**Finding a crystal with a wanted volume per atom among crystals that contain potassium**

The question is which of 10 crystals that contain potassium has a volume per atom of 21.696 Å³, within 0.800 Å³. We calculate the volume per atom with PBE in GPAW, one candidate at a time.

For each candidate we already know the mean atomic mass, as shown below.

| candidate | mean atomic mass (u) |
|---|---|
| CsKBr2 (R-3m) | 83.0 |
| KClO4 (F-43m) | 23.1 |
| KLaSi4 (Pmmm) | 48.4 |
| K2Ca2AsP (P4mm) | 44.0 |
| K2NaAu3Sb2 (R-3m) | 117.0 |
| KScZn2F8 (Cm) | 30.6 |
| KAlH4 (I-4m2) | 11.7 |
| KBi2 (cubic Laves) | 152.4 |
| KLaAl8 (C2/m) | 39.4 |
| KNaSe (Pnma) | 47.0 |

Earlier results for crystals that contain potassium show that those with a higher mean atomic mass mostly have a larger volume per atom. We use this to guide the choice of candidates.

For the first candidate, KClO4, the result is 18.647 Å³. Too low. We therefore moved to a higher mean atomic mass and took KLaAl8, with 39.4 u. It yields 22.191 Å³. This crystal meets the target within the tolerance, so no further candidates were needed after two runs.